The question is at which biaxial strain in the (100) plane the volume per atom of NbAlO4 (Pnc2) reaches 9.76 Å³, within 0.02 Å³. I answered it with PBEsol calculations in the unnamed code. Runs are limited to -2.25, -1.5, -0.75 and 0 %, and no other settings are available.

Starting at -0.75 %, the result is 9.96 Å³.

The current value is too high, and stretching a crystal usually gives it more volume. That makes -2.25 % the sensible next step. It gave 9.76 Å³.

That sits within the tolerance of the target, so no further runs are needed. Total: two runs.